**Searching films with (010) faces for a crystal with a given ionisation energy**

This report follows a search among 10 films with (010) faces. The target is an ionisation energy of 4.65 eV within 0.06 eV, and we calculate each candidate with PBE in VASP. A relaxation with PBEsol provides the crystal structures for these calculations. The candidates and their band gaps, known from earlier calculations, appear in the table.

```
candidate        crystal structure              film  band gap (eV)
SiGe(010)                     Ama2  22.2 Å, H-capped          0.651
TaAlO4(010)                   Pbcn             5.6 Å          4.519
GeSnSb2Te5(010)                 Cm            12.2 Å          0.497
Al2GaAs3(010)                 Imm2             6.0 Å          0.262
Pb2TeS(010)                   C2/m            17.6 Å          0.810
Li3Al2GaO6(010)               C2/m            12.8 Å          3.458
ZnCdSe2(010)                    Cm             8.3 Å          1.806
AlIn2Sb2P(010)                Imm2            11.0 Å          0.307
AuBiO3(010)                   Ama2            19.8 Å          0.724
Si2CN4(010)                 P2_1/m             4.1 Å          0.732
```

The choice follows a trend from earlier results for films with (010) faces: where the band gap is larger, the ionisation energy is mostly higher.

The first candidate is GeSnSb2Te5(010), and its ionisation energy comes out at 4.45 eV. Too low. We therefore turn to Pb2TeS(010), whose band gap is larger at 0.810 eV, and obtain 4.61 eV. This crystal is the one the search looks for, so it ends here.